Tuning the band gap of Mg7ZnO8 (P2/m) by pressure

The aim is to find the pressure at which the band gap of Mg7ZnO8 (P2/m) reaches 6.21 eV, within 0.02 eV. Calculations with PBE0@PBE in GPAW 26.7.0 are used to answer this. The calculations start from structures previously relaxed with PBE. Runs can be carried out at 0, 1.5, 3 and 4.5 GPa, and at no other settings.

For the first run, at 0 GPa, the value obtained is 6.18 eV. Because the opening run at the extreme end of the range already produced a value below the target, the search could move in one direction only. At 1.5 GPa the result was 6.27 eV. The target 6.21 eV falls between the results for 0 GPa and 1.5 GPa, which are adjacent settings. Both miss the tolerance. Closest: 0 GPa, at 6.18 eV. A straight line between the two results crosses the target near 0.5 GPa.